Target: a minimum direct gap of 2.44 eV for BaTiO3 (Amm2), to within 0.01 eV, by varying the shear strain between [010] and [001]. Calculations were done with optPBE-vdW in VASP 6.6.1. We can carry out calculations at 0, +1.5, +3 and +4.5 %, and at no other settings.

A first calculation at +1.5 % yields 2.65 eV. The value lies above the target, so a second point at 0 % was calculated to fix the direction. It gives 2.68 eV.

This went in the wrong direction. Turning to the other side, the run at +3 % gives 2.57 eV. The change was in the right direction but too small, so the next run is at +4.5 %, giving 2.44 eV. This is close enough to 2.44 eV, and the search ends after four runs.

For reference, the table below gives every run in the order it was made.

```
strain (%)  minimum direct gap (eV)
1.5                            2.65
0                              2.68
3                              2.57
4.5                            2.44
```